**The biaxial strain in the (001) plane at which ZrSi (Pnma) reaches a target mean nearest-neighbour distance**

The aim is to find the biaxial strain in the (001) plane that gives ZrSi (Pnma) a mean nearest-neighbour distance of 2.5956 Å, to within 0.0040 Å. We run calculations with PBEsol in VASP to find it. Only the following settings are possible for the runs: -3, -1.5, 0, +1.5 and +3 %.

We begin with a run at −1.5 %. It gives 2.5599 Å. It is known that stretching a crystal usually moves its atoms apart. The current value is too low, so the next setting was +1.5 %. This run gave 2.6064 Å. One of the runs at −1.5 % and +1.5 % is too high and one is too low. So we choose 0 %, between them. The result is 2.5883 Å. Between 0 % and +1.5 % there is no other setting. The target of 2.5956 Å lies between their results, but neither is within the tolerance. The closest is 0 %, with 2.5883 Å. A linear estimate gives about +0.6 %.